We look for the biaxial strain in the (001) plane that brings the volume per atom of FeCoB (Ima2) to 8.843 Å³ (tolerance 0.020 Å³), calculating with PBE in GPAW. Keep in mind that runs are restricted to -3, -2, -1 and 0 %.

The search begins at 0 %, with a result of 8.939 Å³. So far the result is too high. We know that stretching a crystal usually gives it more volume. That points to −2 %, which gives 8.730 Å³. Drawing a straight line through the last two results gives roughly −0.9 %. The nearest setting we can use is −1 %, and it gives 8.833 Å³. This meets the target, and we stop.